The share of Zn replaced by Mg at which Zn2TeSe (I-42d) reaches a set mean nearest-neighbour distance

This section looks for the share of Zn replaced by Mg that gives Zn2TeSe (I-42d) a mean nearest-neighbour distance of 2.4974 Å, within 0.0060 Å. All runs use PBEsol in VASP. Calculations are available only at 0, 25, 50, 75 and 100 %.

The search starts at 25 %. The result is 2.5124 Å. This is above the target. A second point is needed to see the trend. At 0 % the value is 2.4966 Å. The result matches the target of 2.4974 Å within the tolerance. No further run is needed.